For Ge7Sn (Cm), the pressure is varied until the density is within 0.009 g/cm³ of 5.269 g/cm³. The runs use PBE in CP2K. No runs can be made at settings other than 0, 0.5, 1 and 2 GPa.

A first run at 0 GPa yields 5.091 g/cm³. So far the result is too low. It is known that pressure raises the density. This points to 0.5 GPa as the next setting, and it gives 5.137 g/cm³. The linear estimate from the last two runs is about 1.93 GPa. The closest setting that can be run is 2 GPa, and it gives 5.268 g/cm³. This is within the tolerance, and the search ends here.